Which strain along [001] under uniaxial stress gives Al4SbAs2P (Pm) the wanted maximum zone-centre phonon frequency without LO shift?

The question here is at which strain along [001] under uniaxial stress the maximum zone-centre phonon frequency without LO shift of Al4SbAs2P (Pm) reaches 400 cm⁻¹, within 1 cm⁻¹. Calculations with PET-MAD-S 1.6 in UPET answer it. Since the calculations can only be done at -0.75, 0, +0.75 and +1.5 %, the question really comes down to which of these settings gets closest.

I started at 0 %, which gives 397 cm⁻¹. Since the result falls short and one run says nothing about the direction, the next step is simply a test at +0.75 %. That gives 394 cm⁻¹. The last two points, joined by a straight line, hit the target at about −0.75 %. The nearest setting to that is −0.75 %, which comes out at 400 cm⁻¹. This is close enough to the target of 400 cm⁻¹, and the search ends after three runs.

Below are all the runs described above, listed in the order I made them.

```json
[
  {"strain (%)": 0, "max. phonon at Γ, no LO shift (cm⁻¹)": 397},
  {"strain (%)": 0.75, "max. phonon at Γ, no LO shift (cm⁻¹)": 394},
  {"strain (%)": -0.75, "max. phonon at Γ, no LO shift (cm⁻¹)": 400}
]
```